At which share of Ga replaced by In does the bulk modulus of Sc3Al3Ga5BN12 (P31m) come to 168.61 GPa, within 0.70 GPa? Runs with PBEsol in the unnamed code were made to find out. Runs were possible only at the following settings: 40, 60, 80 and 100 %.

At 80 %, the first run gave 165.01 GPa.

The result fell short of the target, but a single run gave no direction. A second run at 60 % gave 168.42 GPa. The result fell within the tolerance, and no further runs were needed.